# How to find the strain along [001] under uniaxial stress that gives Si2GeSnO8 (P1) a wanted band gap

We want to find the strain along [001] under uniaxial stress at which Si2GeSnO8 (P1) has a band gap of 4.767 eV, allowing 0.008 eV either way. Each run is a calculation with HSE06@PBE in GPAW 26.7.0. The geometry of each crystal comes from an earlier relaxation with PBE, a separate method. Runs are available at -0.8, 0, +0.8 and +1.6 % and at no other settings.

We start at +0.8 % and get 4.785 eV.

That is too high. With one run we cannot yet tell which way to go, so we try −0.8 % next and get 4.839 eV.

Drawing a straight line through the last two results, we expect the target near +1.33 %. We run at +1.6 %, the closest setting we can use, and get 4.746 eV.

The search ends without a match. The settings +0.8 % and +1.6 % sit next to each other, and the target of 4.767 eV falls between their results, yet both miss the tolerance. Of the two, +0.8 % comes closest with 4.785 eV. If we draw a straight line between the two results, it meets the target at roughly +1.17 %.